For GaBN2 (R3m), we look for the pressure that brings the band gap to 2.76 eV, allowing a tolerance of 0.01 eV. Each run is an LDA (VWN) calculation in FLEUR. Before these calculations, the structures were relaxed with a different method, r2SCAN. Only the following settings can be computed: 0, 5, 10 and 20 GPa.

A first run at 10 GPa gives a value of 2.80 eV. The result exceeds the target, and we do not yet know which way to go. So we try 0 GPa, where the value is 2.85 eV. If we draw a straight line through the last two results, it meets the target near 18.0 GPa. We therefore run at 20 GPa, the closest available setting, and obtain 2.74 eV. At this point the search stops. The results for 10 GPa and 20 GPa, two adjacent settings, enclose the target of 2.76 eV, but neither is within the tolerance, and no setting lies between them. Of the two, 20 GPa comes closest with 2.74 eV. Interpolating linearly, one would expect the target near 16.7 GPa.